# A step-by-step search among films that contain magnesium for a target surface energy

We have 13 films that contain magnesium. We want one with a surface energy of 0.621 J/m², give or take 0.040 J/m². Each candidate is calculated separately with r2SCAN in VASP 6.6.1.

Earlier calculations give the mean nearest-neighbour distance of each candidate. The table below lists these values.

| candidate | crystal structure | film | mean nearest-neighbour distance (Å) |
|---|---|---|---|
| MgSiAs2(110) | I-42d | 8.4 Å | 2.3800 |
| MgZnTe2(11-20) | P3m1 | 6.6 Å | 2.6414 |
| MgBe2As2(11-20) | P-3m1 | 3.8 Å | 2.2908 |
| MgReN2(11-20) | P6_3/mmc | 7.2 Å | 2.0428 |
| Sr2MgWO6(100) | I4/m | 11.1 Å | 2.0068 |
| Mg5Te3Se2(100) | C2/m | 13.7 Å | 2.7264 |
| MgZn2CdS4(010) | Cm | 5.9 Å | 2.3272 |
| Mg2PtSn(0001) | P6_3/mmc | 8.4 Å | 2.7118 |
| MgCdSe2(11-20) | R3m | 8.6 Å | 2.5458 |
| MgTe2(110) | Pa-3 | 7.4 Å | 2.7925 |
| MgHgSe2(11-20) | R3m | 6.4 Å | 2.5492 |
| Mg2SeS(110) | P4/mmm | 10.6 Å | 2.5905 |
| MgGeSb2(11-20) | P3m1 | 8.9 Å | 2.6339 |

For films that contain magnesium, a larger mean nearest-neighbour distance mostly goes with a lower surface energy. Earlier results show this. It helps us pick the next candidate.

The search starts at MgGeSb2(11-20). There the surface energy is 0.305 J/m². This result is too low. So we pick a crystal with a smaller mean nearest-neighbour distance. We choose MgZn2CdS4(010), whose mean nearest-neighbour distance is 2.3272 Å. It gives 0.523 J/m². The target is higher than this. We move to a crystal with a smaller mean nearest-neighbour distance. That is MgBe2As2(11-20), at 2.2908 Å. The result is 0.619 J/m². So this crystal matches the target of 0.621 J/m². We can stop the search now.